Finding the biaxial strain in the (0001) plane that gives AlB2PN2 (P3m1) a chosen band gap

For AlB2PN2 (P3m1), we look for the biaxial strain in the (0001) plane at which the band gap comes to 0.31 eV, within 0.03 eV. Each run is a calculation with r2SCAN in GPAW 26.7.0. Calculations are available only at the following settings: -1.5, -0.75, 0, +0.75 and +1.5 %.

At +0.75 %, the first calculation gives 0.45 eV. The result is too high, but one run says nothing about the direction. A second run at +1.5 % gives 0.57 eV. A linear estimate from the last two runs puts the target at about -0.13 %. The nearest setting we can use is 0 %, and it gives 0.31 eV. That is close enough to 0.31 eV, and the search stops after three runs.